For Cd2SeS (P3m1), the pressure giving a change in volume per atom of -0.888 %, within 0.100 %, was sought. The runs used PBE+D4 in CP2K 2026.2. Runs were available for 0.5, 1, 1.5 and 2 GPa, and only for these.

At 1 GPa, the starting point, the result was -1.747 %. A second run was made at 2 GPa, because the value was too low and one run did not show the direction. This run gave -3.343 %. From the last two runs, a linear estimate placed the target near 0.46 GPa. Since 0.5 GPa was the closest available setting, it was used, giving -0.892 %. This lay close enough to -0.888 %, and the search was ended after three runs.